The task: among 11 crystals of space group R-3m that contain bismuth, find one with a density of 10.17 g/cm³, give or take 0.20 g/cm³. Each candidate is calculated separately with PET-OMAD-S, using UPET.

The table below gives the mean atomic mass of each candidate, which is known beforehand.

```
candidate   mean atomic mass (u)
NaBiSe2                       97
Bi2Te3                       160
Zr2AlRh4Bi                   104
Bi4Te3                       174
LiBiSe2                       93
CuBiTe2                      132
Bi                           209
NaBiS2                        74
Bi4Se3                       153
Mg12BiAs6P                    49
Bi4S3                        133
```

Among crystals of space group R-3m that contain bismuth, a higher mean atomic mass has mostly gone with a higher density in earlier results, which tells us where to look.

First up is NaBiS2, with a result of 5.23 g/cm³.

This is too low, so a crystal with a higher mean atomic mass is chosen next: Bi4Te3, with a mean atomic mass of 174 u. It gives 8.61 g/cm³.

Being below the target, the result points to a higher mean atomic mass. For Bi (mean atomic mass 209 u), the calculation gave 10.08 g/cm³.

So this crystal is the one we were looking for.